Search over pressure for WMoSe2S2 (P-6m2). Target minimum direct gap: 0.85 eV within 0.02 eV. Each run is an LDA (VWN) calculation in FLEUR. Relaxation of the structures preceded these runs and used PBE+D3(BJ). The choice is limited to 0, 2, 4, 6 and 8 GPa. Runs at other settings are not possible.

Starting point: 0 GPa. Result: 0.71 eV.

Run one was at an extreme setting. The value was below the target. Only one direction is left to search. 4 GPa was tried next. Result: 0.88 eV.

0 GPa and 4 GPa bracket the target. So 2 GPa is tried next. Result: 0.80 eV.

No setting reaches the target of 0.85 eV. The neighbouring settings 2 GPa and 4 GPa give results on either side of it. Neither result is within the tolerance. The closer one is 4 GPa, with 0.88 eV. A straight line between the two results reaches the target at about 3.2 GPa.